Finding a crystal with a given band gap among crystals of two elements

The task is to pick, from 14 crystals of two elements, one with a band gap of 8.152 eV, allowing 0.200 eV either way. The band gap of each candidate is calculated with TASK in VASP 6.6.1, one at a time. Keep in mind that a different method, r2SCAN+rVV10, was used to relax the crystal structures before these calculations were done. For each candidate we already know the mean atomic mass, as the following table shows.

| candidate | mean atomic mass (u) |
|---|---|
| WTe2 (P6_3/mmc) | 146.35 |
| BeC2 (rutile) | 11.01 |
| MgC2 (rutile) | 16.11 |
| Sc2Se3 (Pnma) | 65.37 |
| PbS (P4/nmm) | 119.63 |
| MoTe2 (P6_3/mmc) | 117.05 |
| HgS (rock salt) | 116.33 |
| GeH4 (P2_12_12_1) | 15.33 |
| MoO3 (P2_1/m) | 35.99 |
| CaO (rock salt) | 28.04 |
| PbO (P4/nmm) | 111.60 |
| PbO (P6_3mc) | 111.60 |
| Sb2Se3 (Pnma) | 96.09 |
| PbSe (P4/nmm) | 143.09 |

Our choice was guided by earlier results for crystals of two elements, which show that those with a higher mean atomic mass mostly have a smaller band gap.

First we calculate Sb2Se3, which gives 1.558 eV. The result is below the target. Following the rule of thumb, we turn to a lower mean atomic mass and try GeH4 (15.33 u), which gives 8.179 eV. That matches the target of 8.152 eV, and so this crystal is the one sought. The search took two runs in total.